Which pressure brings the mean nearest-neighbour distance of Cd3SbAs (Cmme) to 2.764 Å? We accept anything within 0.004 Å. To find out, we run PBEsol in VASP 6.6.1. There are runs at 0, 1.5, 3 and 4.5 GPa. Those are the only settings we can use.

First try: 4.5 GPa. That gives 2.686 Å. Right now we are too low. From physics, pressure usually brings the atoms closer together. So the next run should use 3 GPa. That run gives 2.704 Å. We moved toward the target but stopped short. The next run is at 1.5 GPa, further on. That gives 2.733 Å. Draw a straight line through the last two runs. It hits the target at about -0.1 GPa. The nearest setting we can use is 0 GPa, and it gives 2.761 Å. This is close enough to 2.764 Å. We are done, after four runs.

Every run described above is in the next table. The rows follow the order of the runs.

| pressure (GPa) | mean nearest-neighbour distance (Å) |
|---|---|
| 4.5 | 2.686 |
| 3 | 2.704 |
| 1.5 | 2.733 |
| 0 | 2.761 |